This record follows a search for the biaxial strain in the (0001) plane that brings the maximum zone-centre phonon frequency without LO shift of LaCl3 (P6_3/m) to 267.51 cm⁻¹, within 0.80 cm⁻¹. All runs used PBEsol in VASP. Calculations are available only at the following settings: -4.5, -3, -1.5 and 0 %.

Starting at 0 %, we obtain 251.73 cm⁻¹.

The first run was made at an extreme setting, and the result was below the target. Only one side of the range is left to try. With -1.5 % the value is 257.17 cm⁻¹.

A linear estimate from the last two runs puts the target near -4.4 %. We use the closest available setting, -4.5 %, and get 267.76 cm⁻¹.

That is close enough to the target of 267.51 cm⁻¹, and the search ends after three runs.